The question was at which biaxial strain in the (0001) plane the density of TlBiTeSe (R3m) reaches 7.86 g/cm³, to within 0.01 g/cm³. I've tried to answer it with PET-MAD-S 1.6 calculations in UPET 0.3.1. The calculations can only be run at -3, -2, -1 and 0 %.

The first run, at −2 %, gave 7.92 g/cm³.

Because stretching a crystal usually lowers its density, a value that is too high tells you which side of the range to search. I therefore went to −1 % and got 7.86 g/cm³. That falls within the tolerance, so no further runs were needed.